# A screen of crystals of space group Pmm2 for a given formation energy

The task is to find a crystal with a formation energy of -3.56 eV/atom, within 0.20 eV/atom. There are 14 crystals of space group Pmm2 to choose from. We calculate them one by one with optB88-vdW in SIESTA. The table shows the mean nearest-neighbour distance for each candidate. These values come from earlier calculations.

| candidate | mean nearest-neighbour distance (Å) |
|---|---|
| In2Cu3Ag3 | 2.689 |
| Ni3Pd3Sn2 | 2.659 |
| AlIn5As4P2 | 2.573 |
| YScIn2N4 | 2.324 |
| In2Ag3Au3 | 2.923 |
| KLaHfTiO6 | 2.121 |
| ZrNbPb2O6 | 2.170 |
| CoAg2Au | 2.801 |
| In3Ni3Sn2 | 2.550 |
| Ti3NbSi2C2 | 2.295 |
| KLaHf2O6 | 2.206 |
| AlCu6Pb | 2.565 |
| Ni2SBr2O | 2.228 |
| Ni2SCl2O | 2.158 |

We choose the next candidate with a rule from earlier results. For crystals of space group Pmm2, the formation energy is mostly higher when the mean nearest-neighbour distance is larger.

1. Our first choice is Ni2SBr2O. The calculated formation energy is -0.73 eV/atom.
2. Too high. We need a smaller mean nearest-neighbour distance, so we take Ni2SCl2O (2.158 Å). It gives -0.81 eV/atom.
3. The value is above the target. Next comes KLaHfTiO6, whose mean nearest-neighbour distance is smaller at 2.121 Å. The result is -3.64 eV/atom.

This crystal meets the target of -3.56 eV/atom. The search ends after three runs.